The aim is to find the strain along [010] under uniaxial stress at which CoRu3 (Imm2) has a uniaxial stress of 7.922 GPa, to within 2.000 GPa. Calculations were performed with PBEsol using VASP. Results exist for the settings -3, -1.5, +1.5 and +3 % only. Intermediate settings were not computed.

Starting at +3 %, the value obtained is 14.457 GPa. As more stretching needs more tensile stress, and the value obtained so far was too high, the search continued with +1.5 %. The result was 7.652 GPa. This value lies within the tolerance of the target, and the search stops after two runs. Between the calculated points, the value of 7.922 GPa itself corresponds to approximately +1.56 %.